### Finding the biaxial strain in the (001) plane that gives ScAlInN3 (Cm) a target mean nearest-neighbour distance

The task is to find the biaxial strain in the (001) plane at which ScAlInN3 (Cm) has a mean nearest-neighbour distance of 1.987 Å, to within 0.002 Å. The calculations use PET-OMAD-S in UPET 0.3.1. We can only run the calculation at the following settings: -3.6, -2.4, -1.2 and 0 %.

The starting run at 0 % comes out at 2.000 Å. So far the result is too high. We know that stretching a crystal usually moves its atoms apart, and this tells us which side to move to. The next setting is −2.4 %, and it gives 1.981 Å. Fitting a straight line through the last two results gives about −1.6 %. The next run is at −1.2 %, as close as we can get, and it gives 1.991 Å. The settings −2.4 % and −1.2 % are neighbours, and 1.987 Å lies between their results. Since neither is close enough, we report −1.2 % as the nearest, with 1.991 Å. A straight line between the two results would give 1.987 Å at about −1.7 %.